Search for the strain along [0001] under uniaxial stress that brings the volume per atom of MgZnSe2 (R3m) to 23.57 Å³, within 0.02 Å³. The values are calculated with PET-OMAD-S+D3(BJ) in UPET 0.3.1. The calculations can be done at -1.5, 0, +1.5 and +3 % and at no other setting.

A first calculation at 0 % yields 23.43 Å³. Because stretching a crystal usually gives it more volume and the current value is too low, the next setting to try is +1.5 %. This yields 23.57 Å³. This lies within the tolerance. The search ends.